The task is to find, among 8 crystals of space group R-3m that contain nitrogen, a crystal whose minimum direct gap is 3.79 eV within 0.08 eV. We use mBJ in VASP and calculate one candidate after the other. Before these calculations, all structures were relaxed with PBEsol.

For every candidate, the mean atomic mass is known in advance. Here are the values:

| candidate | mean atomic mass (u) |
|---|---|
| ScAlN2 | 25 |
| Sc3GaN4 | 33 |
| Hf5SiN8 | 74 |
| SrCN2 | 32 |
| GaInN2 | 53 |
| ScGaN2 | 36 |
| HfGe5N8 | 47 |
| MgGeN2 | 31 |

Earlier results tell us something useful here: among crystals of space group R-3m that contain nitrogen, the minimum direct gap is mostly smaller when the mean atomic mass is higher. The choice of candidates follows this trend. First we calculate MgGeN2 and obtain 4.18 eV. That is too high, so the next candidate should have a higher mean atomic mass: ScGaN2, with 36 u. It gives 3.76 eV. That is close enough to the target of 3.79 eV, so the search ends with this crystal after two runs.